## The volume per atom of ScNbO4 (P-4m2) as a function of pressure

Calculations with SevenNet-0, run in SevenNet, were set up to find the pressure at which the volume per atom of ScNbO4 (P-4m2) reached 10.358 Å³, give or take 0.020 Å³. Only a fixed set of settings was available for the simulations: 0, 2, 4 and 6 GPa.

The search began at 0 GPa, which gave 10.737 Å³. The value so far was too high. Since pressure lowers the volume per atom, the next run used 2 GPa, which gave 10.598 Å³. Fitting a straight line to the last two runs gave an estimate of about 5.5 GPa. The closest available setting was 6 GPa, and it yielded 10.354 Å³. The value was within the tolerance of the target, which ended the search after three runs.